We sought to identify which of 10 crystals of the Cu3Au type has a longitudinal speed of sound of 4.85 km/s, to within 0.05 km/s, by calculating the longitudinal speed of sound of one candidate at a time with SevenNet-l3i5 in SevenNet 0.13.0. The mean atomic mass, which is already known for every candidate, is listed below.

| candidate | mean atomic mass (u) |
|---|---|
| GaPt3 | 163.7 |
| TiNi3 | 56.0 |
| PtW3 | 186.7 |
| HfCo3 | 88.8 |
| TiPt3 | 158.3 |
| NbZn3 | 72.3 |
| Cu3Pt | 96.4 |
| Pd3Ir | 127.9 |
| ZrAl3 | 43.0 |
| Fe3Sb | 72.3 |

For crystals of the Cu3Au type, previous calculations indicate that those with a higher mean atomic mass mostly have a lower longitudinal speed of sound, and the next candidate was chosen on this basis. The search started with TiPt3, yielding 4.42 km/s. With the result below the target, the search moved to Pd3Ir, whose mean atomic mass is lower at 127.9 u, and obtained 4.63 km/s. A linear estimate based on the two latest results puts the target near a mean atomic mass of 96.1 u. The nearest remaining candidate is Cu3Pt, with 96.4 u, which yielded 4.48 km/s. The calculation for Cu3Pt moved the result in the wrong direction, showing that other factors besides the mean atomic mass play a part. The search went on. To raise the value, a candidate with a lower mean atomic mass was selected. NbZn3, with 72.3 u, gave 4.87 km/s. As the value lies within the tolerance, this is the crystal sought, found after four runs.